Which of 9 crystals that contain ruthenium has a density of states near the Fermi level of 0.88 states/eV per atom, within 0.02 states/eV per atom? We answer this by calculating one candidate at a time with r2SCAN in VASP. Structural relaxation was done beforehand, with PBE. We already know the mean atomic mass of all candidates, as listed here.

```
candidate  structure  mean atomic mass (u)
SrCaRu2O6      I-42m                    43
Ru6GePb        P-6m2                   111
CoPdRuSi6       I4mm                    48
FeRu            Cmmm                    78
ZrRuN         Pmn2_1                    69
LiGa2Ru      Heusler                    62
NbRuPb2O6       I4/m                    70
Sr2HfRuO6       C2/m                    55
Mn6PdRuN2     P4/mmm                    57
```

For crystals that contain ruthenium, earlier results indicate that the density of states near the Fermi level is mostly higher when the mean atomic mass is higher. The next candidate is chosen with this in mind.

1. The first candidate is ZrRuN. Its density of states near the Fermi level comes out as 0.49 states/eV per atom.
2. Too low. The next candidate should have a higher mean atomic mass, so we take FeRu, whose mean atomic mass is 78 u. Result: 0.80 states/eV per atom.
3. That is too low, so a crystal with a higher mean atomic mass is next: Ru6GePb, with a mean atomic mass of 111 u. It gives 0.91 states/eV per atom.

After three runs, the search comes to an end without finding the crystal. With a target of 0.88 states/eV per atom, the results and the guiding rule narrow the mean atomic mass to the range from 78 u to 111 u. None of the candidates not yet computed lies inside it. The result closest to the target was that of Ru6GePb, at 0.91 states/eV per atom.